# LuYCl6 (C2): number of layers needed for a chosen ionisation energy

For LuYCl6 (C2), the number of layers is varied until the ionisation energy is 8.11 eV within 0.01 eV. Each run is a vdW-DF-cx calculation in SIESTA. These calculations use structures previously relaxed with PBE+D3(BJ). We can run at 1, 2, 3 and 4 layers, nothing in between.

A first calculation at 3 layers yields 7.99 eV.

The result lies below the target, so a second run at 1 layer is needed to find the direction. It gives 8.11 eV.

The search ends with this run, as the result lies within the tolerance.